For MgZn3O4 (Cm), the pressure is sought at which the volume per atom equals 11.49 Å³ within a tolerance of 0.03 Å³. The calculations use PBEsol in VASP. At settings other than 0, 2.5, 5 and 7.5 GPa, no runs could be done.

A first run is made at 7.5 GPa. It gives 11.29 Å³. The current result is too low, and pressure lowers the volume per atom. This fixes the side on which the next setting is chosen. At 2.5 GPa the calculation gives 11.65 Å³.

By a linear estimate based on the last two runs, the target lies at about 4.7 GPa. The next run is therefore at 5 GPa, with the result 11.47 Å³. With this value the tolerance is met, and the search is complete.

For reference, the complete sequence of runs is given below.

| pressure (GPa) | volume per atom (Å³) |
|---|---|
| 7.5 | 11.29 |
| 2.5 | 11.65 |
| 5 | 11.47 |